## Finding a crystal with a chosen volume per atom among crystals of space group Fd-3m

Question: which of 9 crystals of space group Fd-3m reaches a volume per atom of 14.1 Å³, within 0.2 Å³? I answer it one calculation at a time, with MACE-MPA-0 in MACE. Known mean atomic mass for all candidates:

```json
[
  {"candidate": "Mn3Ni2Si", "mean atomic mass (u)": 51.7},
  {"candidate": "TaAgO3", "mean atomic mass (u)": 67.4},
  {"candidate": "CoRh", "mean atomic mass (u)": 80.9},
  {"candidate": "CuO2", "mean atomic mass (u)": 31.8},
  {"candidate": "CsAlSe2", "mean atomic mass (u)": 79.5},
  {"candidate": "Co3Se4", "mean atomic mass (u)": 70.4},
  {"candidate": "ScGaN2", "mean atomic mass (u)": 35.7},
  {"candidate": "In2CO", "mean atomic mass (u)": 64.4},
  {"candidate": "Sc2Sn2O7", "mean atomic mass (u)": 39.9}
]
```

Earlier results for crystals of space group Fd-3m show that those with a higher mean atomic mass mostly have a larger volume per atom. I use this to choose candidates.

First candidate: Mn3Ni2Si. Result: 12.5 Å³. Below target. The next choice is In2CO, with a higher mean atomic mass of 64.4 u, giving 14.0 Å³. This crystal fits, which ends the search.